## Finding the share of Ge replaced by Sn that gives Si5Ge3C4 (Pm) a chosen volume per atom

The goal is a volume per atom of 15.186 Å³ for Si5Ge3C4 (Pm), with a tolerance of 0.100 Å³. We vary the share of Ge replaced by Sn and calculate each case with PBEsol in CP2K 2026.2. Runs can only be made at 0, 33.3, 66.7 and 100 %.

The first run, at 33.3 %, gives 14.263 Å³.

That is too low. One run does not show which way to go, so a second run follows at 100 %. It gives 16.313 Å³.

From the last two points, a straight line predicts the target at roughly 63 %. At 66.7 %, the nearest available setting, we get 15.165 Å³.

That is close enough to 15.186 Å³, and we can stop here.